### WSe2 (P6_3/mmc): mean nearest-neighbour distance as a function of biaxial strain in the (0001) plane

Which biaxial strain in the (0001) plane gives WSe2 (P6_3/mmc) a mean nearest-neighbour distance of 2.5420 Å? The tolerance is 0.0010 Å. Runs with PBE+D3(BJ) in VASP 6.6.1 settle this. Each run must use one of the settings 0, +1, +2 and +3 %.

The search starts at +3 %. The value there is 2.5554 Å. The result up to now is too high. The relevant fact is that stretching a crystal usually moves its atoms apart. This points toward +2 %. At +2 % the value is 2.5485 Å. Drawing a straight line through the last two results gives about +1.1 %. The closest setting available is +1 %. It yields 2.5421 Å. This is close enough to the target. No further runs are needed.